## Finding the share of As replaced by P at which Zn2Sn2SbAs3 (C2) reaches a target density

For Zn2Sn2SbAs3 (C2), which share of As replaced by P brings the density to 5.13 g/cm³, within 0.04 g/cm³? We calculate it with SevenNet-0, using SevenNet. Any run has to use one of 0, 33.3, 66.7, 83.3 and 100 %. Settings in between are not available.

Starting from 0 %, we obtain 5.35 g/cm³.

The first run used an end of the available range and gave a value above the target. Only settings on one side remain, so 33.3 % is run next. It gives 5.21 g/cm³.

Fit a straight line to the last two results and the target lands at roughly 52 %. At 66.7 %, the nearest setting, we get 5.02 g/cm³.

The two neighbouring settings 33.3 % and 66.7 % give results on either side of 5.13 g/cm³, and both are outside the tolerance. 33.3 % is the nearer of the two, with 5.21 g/cm³. If we connect the two results with a straight line, it meets 5.13 g/cm³ at about 47 %.